Question: at which biaxial strain in the (010) plane does the volume per atom of TiSi3O8 (C2/m) reach 8.77 Å³, within 0.01 Å³? Answered by calculations with PBE in Quantum ESPRESSO. Runs can be made only at 0, +0.75, +1.5 and +2.25 %.

Run 1 (+1.5 %): 8.87 Å³. It is known that stretching a crystal usually gives it more volume. With the value too high, the search moves to 0 %, which gives 8.68 Å³. The last two runs, joined by a straight line, put the target near +0.71 %. Run at +0.75 %, the closest available: 8.78 Å³. That meets the target of 8.77 Å³ within the tolerance, so no further run is needed.